## Tuning the density of YS (rock salt) by share of S replaced by Se

Target: a density of 6.1 g/cm³ for YS (rock salt), with a tolerance of 0.1 g/cm³. The setting to vary is the share of S replaced by Se, and the calculations use PBEsol in GPAW 26.7.0. Only the settings 0, 33.3, 66.7 and 100 % are available, so the search is limited to these values.

First setting: 33.3 %. Result: 5.4 g/cm³.

This falls short of the target. A second run at 66.7 % shows how the value responds, giving 5.7 g/cm³.

Right direction, but still short. Going on to 100 % gives 6.1 g/cm³.

This is within the tolerance, so the search ends here.

All runs so far are collected in the following table, in chronological order.

| share replaced (%) | density (g/cm³) |
|---|---|
| 33.3 | 5.4 |
| 66.7 | 5.7 |
| 100 | 6.1 |